### Finding the strain along [0001] under uniaxial stress at which GaAlAs2 (R3m) reaches a target band gap

This section asks which strain along [0001] under uniaxial stress gives GaAlAs2 (R3m) a band gap of 1.56 eV, within 0.01 eV, and answers it with HSE03 calculations in VASP 6.6.1. The geometries come from an earlier relaxation with LDA. Calculations can be done at -2.25, -1.5, -0.75 and 0 % and at no other setting.

Starting at 0 %, the result is 1.70 eV. A value that is too high at the outermost setting leaves a single direction open. The search therefore continues with -1.5 % and obtains 1.56 eV. With 1.56 eV at -1.5 %, the target of 1.56 eV is met after two runs.